**A target minimum direct gap among crystals that contain lead**

There are 11 crystals that contain lead to choose from. We look for one with a minimum direct gap of 2.00 eV, within 0.06 eV, calculating one candidate at a time with optB88-vdW in CP2K. A separate relaxation with r2SCAN supplied the crystal structures. The candidates and their known mean atomic masses appear in the table.

```
candidate            mean atomic mass (u)
Pb2TeS (R-3m)                         144
Rb2SnPbF6 (P4/mmm)                     61
ZrTiSnPbO6 (Imm2)                      56
SnPb4Te5 (R-3m)                       159
ZnPb2Te2Se (P3m1)                     136
Cs2SnPbF6 (P4/mmm)                     71
Tl2SnPbF6 (P4/mmm)                     85
SrTi2PbO6 (P4/mmm)                     49
Cs2Pb2Br3Cl3 (Pmm2)                   103
K2SnPbF6 (P4/mmm)                      52
Ti4Pb2O9F2 (C2/m)                      46
```

Among crystals that contain lead, a higher mean atomic mass has in earlier results mostly gone together with a smaller minimum direct gap. The search draws on this tendency.

We begin with SnPb4Te5, which gives 0.64 eV. The result falls short of the target. We therefore turn to Cs2SnPbF6, whose mean atomic mass of 71 u is lower. Its value is 2.06 eV. This lies within the tolerance. This crystal is the one that was sought.